Which of 15 crystals of space group I-42m has a density of 6.292 g/cm³ within 0.200 g/cm³? To answer this, candidates were calculated one after another using PBEsol as implemented in SIESTA 5.4.2. The table below lists the candidates together with their mean atomic mass, which is known in advance.

```
candidate	mean atomic mass (u)
HfTi3O8	38
Zn2AlCuS4	44
KHf2BiO6	70
Zr2HfGeO8	47
ZrAu4S4	112
GaCu2BS4	42
SrLi2GeS4	38
Cu2HgSnSe4	95
In4GeSb2Se	107
Ga2CdSiAs4	72
Al4SeCN2	28
Zr2HfNbO8	48
Na3NbO8	24
Cu3AsSe4	73
HfAu4S4	122
```

The choice of the next candidate draws on earlier results for crystals of space group I-42m, in which a higher mean atomic mass was mostly accompanied by a higher density.

1. The calculation for Zr2HfGeO8, the first candidate, gives 7.165 g/cm³.
2. This is too high, so a crystal with a lower mean atomic mass was chosen next: HfTi3O8, with a mean atomic mass of 38 u. It gives 6.206 g/cm³.

This crystal is therefore the one sought, and the search ends here.